### Solution: choosing the pressure that gives Al3Cu3Ir2 (P-6m2) its wanted volume per atom

Using MACE-MPA-0 in MACE 0.3.16, runs at several settings of pressure are made until the volume per atom of Al3Cu3Ir2 (P-6m2) lies within 0.03 Å³ of 14.40 Å³. Only the following settings are available: 0, 2, 4, 6 and 8 GPa.

At 6 GPa, the first run gives 14.26 Å³.

Next step: 4 GPa, chosen because the value is too low and pressure lowers the volume per atom. This run gives 14.42 Å³.

At 4 GPa the result is 14.42 Å³, which meets the target of 14.40 Å³. That took two runs in all.